We look for the share of Se replaced by Te at which ZnSe (zinc blende) has a transverse speed of sound of 2.19 km/s, within 0.02 km/s, and run PBEsol calculations in VASP 6.6.1 to find it. For this question, the data set offers runs at 0, 25, 50, 75 and 100 % and nowhere else.

A first run at 50 % returns 2.12 km/s. Too low, but one run leaves the direction unknown. We therefore run at 100 %, which yields 2.06 km/s. The direction is wrong. A run on the opposite side, at 25 %, gives 2.24 km/s. Between 25 % and 50 % the result passes the target of 2.19 km/s, but both values stay outside the tolerance and no further setting is available. The best result is 2.24 km/s, at 25 %. A straight line through the two results reaches the target at about 35 %.